### Search over biaxial strain in the (010) plane for a target strain normal to the plane of Ag5SbS4 (Cmc2_1)

At which biaxial strain in the (010) plane does the strain normal to the plane of Ag5SbS4 (Cmc2_1) reach 1.09 %, within 0.20 %? This is determined by calculations with PBEsol in VASP. No settings other than -2, -1, +1 and +2 % can be run.

The search begins at -2 %, which gives 2.51 %.
The value so far is too high. Since a crystal that is stretched in a plane usually gets thinner across it, the next setting was taken on the side this indicates: +1 %, which gave -1.19 %.
The linear estimate is about -0.8 %. Nearest setting: -1 %. Result: 1.22 %.
This is within the tolerance, and the search ends.

All runs described above are listed below in the order in which they were carried out.

| strain (%) | normal strain (%) |
|---|---|
| -2 | 2.51 |
| 1 | -1.19 |
| -1 | 1.22 |